Which of 12 crystals that contain tin has a density of 5.52 g/cm³, within 0.20 g/cm³? To answer this, PET-MAD-S 1.6 calculations are run in UPET 0.3.1 on one candidate after another. For all candidates the mean atomic mass is available in advance, as shown below.

| candidate | structure | mean atomic mass (u) |
|---|---|---|
| CaSn3 | Cu3Au type | 99.05 |
| Cs2SnF6 | P-3m1 | 55.39 |
| Sn2SeS3 | R-3m | 68.76 |
| SrInSn | P6_3/mmc | 107.05 |
| MgCu2SnTe4 | I-4 | 97.56 |
| Si4Ge3Sn3 | Cm | 68.64 |
| La3Ag4Sn4 | Immm | 120.28 |
| Sc2CuSn | F-43m | 68.04 |
| GeSn2Sb | Cm | 107.95 |
| Cs2SnPbBrCl5 | I4mm | 84.89 |
| Si9GeSn2 | Fmm2 | 46.90 |
| Hf2GeSnC2 | Imm2 | 95.39 |

The choice was guided by a trend seen in earlier results for crystals that contain tin, namely that a higher mean atomic mass mostly comes with a higher density.

As a starting point, Cs2SnPbBrCl5 is calculated, giving a density of 3.88 g/cm³. With the result too low, GeSn2Sb is chosen next for its higher mean atomic mass of 107.95 u. It gives 6.89 g/cm³. By a linear estimate from the last two runs, the target lies at a mean atomic mass of about 97.45 u. The calculation for the nearest remaining candidate, MgCu2SnTe4 with 97.56 u, gives 5.40 g/cm³. This crystal is therefore the one that was sought, found after three runs.